# Film height of ScSbTe2Se (single layer) as a function of share of Sb replaced by As

Calculations with WC in SIESTA 5.4.2 are used to find the share of Sb replaced by As at which the film height of ScSbTe2Se (single layer) comes to 6.66 Å, allowing a deviation of 0.01 Å. The available settings are restricted to 0, 33.3, 66.7 and 100 %, and no intermediate values can be computed.

The search begins at 66.7 %, where the value obtained is 6.75 Å. The result lies above the target. To establish which way to move, a second run is made at 33.3 %, yielding 6.83 Å.

The last step was in the wrong direction. A run on the opposite side, at 100 %, gives 6.66 Å. This value lies within the tolerance, so no further runs are needed.